The objective is a lattice parameter b of 5.057 Å for ZrS3 (single layer), to within 0.002 Å, by adjusting the share of Zr replaced by Hf. Each run is a PBEsol calculation in Quantum ESPRESSO. Only the following settings can be evaluated: 0, 25, 50, 75 and 100 %.

At 75 %, the initial run gives 5.049 Å. The result lies below the target. To establish the direction, a second run is carried out at 25 %, which yields 5.068 Å. From a straight line through the previous two points, the target should be reached at roughly 54 %. The next run, at 50 %, gives 5.058 Å. The result is close enough to the target, and the search stops after three runs.